We determine the biaxial strain in the (0001) plane at which Bi4Se3 (R-3m) has a density of 8.44 g/cm³. The tolerance is 0.01 g/cm³. Calculations use PBE+D3(BJ) as implemented in VASP. Calculations are available only at -0.8, 0, +0.8 and +1.6 %.

The initial setting is 0 %. It yields 8.54 g/cm³. The current result is too high. It is known that stretching a crystal usually lowers its density. This points to +1.6 %, which yields 8.44 g/cm³. It matches 8.44 g/cm³ within the tolerance. The search ends after two runs.